## Finding the strain along [100] under uniaxial stress that gives Mn2Fe2Ni3Pt (Amm2) a set density

The aim is to find the strain along [100] under uniaxial stress that gives Mn2Fe2Ni3Pt (Amm2) a density of 10.428 g/cm³, to within 0.005 g/cm³. We run calculations with PBEsol in VASP 6.6.1 to find it. Only the following settings are possible for the runs: -0.5, 0, +0.5 and +1 %.

The first run is at +0.5 %. It gives 10.360 g/cm³. The result was too low, so the setting had to change. From physics, stretching a crystal usually lowers its density. This points to -0.5 %, which gave 10.427 g/cm³. This is within the tolerance, and the search is finished.